One candidate at a time, PBE runs in SIESTA 5.4.2 look for a crystal among 9 crystals that contain tungsten with a volume per atom of 16.057 Å³, within 0.200 Å³.

The table gives the known mean atomic mass for every candidate.

```
candidate        mean atomic mass (u)
WS3 (Imma)                         70
HfWO4 (P2_1/c)                     71
NbRuW2O8 (Cmmm)                    57
WMo (Cmme)                        140
W6Mo (Fmmm)                       171
CaWO4 (I4_1/a)                     48
TaNbW12 (Cmmm)                    177
TiWSi4 (C2/m)                      57
MgZnW2O8 (P2)                      49
```

Earlier results for crystals that contain tungsten show that a higher mean atomic mass mostly goes with a larger volume per atom, which guides the choice.

NbRuW2O8 comes first. Its volume per atom is 11.368 Å³. To go up, the next choice is WMo, whose mean atomic mass of 140 u is higher. It gives 16.050 Å³. This is the crystal that was wanted, and the search ends.